The question is which of 8 films with (11-20) faces that contain iridium reaches a surface energy of 2.71 J/m², within 0.04 J/m². I compute the candidates one by one with PBEsol in VASP.

The mean nearest-neighbour distance of each candidate is known from earlier calculations and is listed below.

\begin{tabular}{lrrr}
\hline
candidate & crystal structure & film & mean nearest-neighbour distance (Å) \\
\hline
CuIr(11-20) & R-3m & 4.0 Å & 2.501 \\
CoIrSi4(11-20) & R-3m & 7.7 Å & 2.299 \\
Al3Ir(11-20) & R-3m & 7.2 Å & 2.569 \\
PtIr(11-20) & R-3m & 9.6 Å & 2.646 \\
NiPd2IrSi2(11-20) & P3m1 & 4.0 Å & 2.320 \\
IrRu(11-20) & R-3m & 8.1 Å & 2.569 \\
IrRuSi4(11-20) & R-3m & 3.8 Å & 2.348 \\
PdIr(11-20) & R-3m & 8.2 Å & 2.613 \\
\hline
\end{tabular}

I chose candidates with this in mind: among films with (11-20) faces that contain iridium, earlier results show that the surface energy is mostly higher where the mean nearest-neighbour distance is larger. The first candidate is IrRu(11-20), with a surface energy of 3.40 J/m². That is too high, so I take a crystal with a smaller mean nearest-neighbour distance next: IrRuSi4(11-20), with 2.348 Å. It gives 1.55 J/m². Drawing a straight line through the last two results, I expect the target at a mean nearest-neighbour distance of about 2.487 Å. CuIr(11-20), with 2.501 Å, is nearest and gives 2.69 J/m². So this crystal is the one I was looking for, found after three runs.